For HfSi3C4 (P3m1), the aim is to find the pressure at which the density comes to 5.51 g/cm³ within 0.01 g/cm³. Calculations with PBE, carried out in Quantum ESPRESSO, settle the matter. At our disposal are runs at the settings 0, 1.5, 3 and 6 GPa and at no others, and it is within this set that the answer has to be found.

We begin at 0 GPa, where the calculation gives 5.42 g/cm³. It is known that pressure raises the density. With the current value too low, this fixes the side on which the search must continue, and the run with 1.5 GPa returned 5.47 g/cm³. A linear estimate from the last two results places the target at about 2.7 GPa, so the next run is made at 3 GPa, the closest setting available, and gives 5.51 g/cm³. This meets the target 5.51 g/cm³ within the tolerance, which concludes the search after three runs.